The aim was to find the pressure at which the band gap of Sr2HfTiO6 (P4/mmm) reached 1.88 eV, within 0.01 eV. This was determined by calculations with PBE in Quantum ESPRESSO 7.5. Only the settings 0, 5, 10 and 15 GPa were open to calculation.

The first run, at 0 GPa, gave 1.80 eV.

At the outermost setting, the first run had returned a value below the target. The search continued on the one remaining side with 5 GPa, which gave 1.88 eV. The target of 1.88 eV was thereby met within the tolerance, and the search ended after two runs.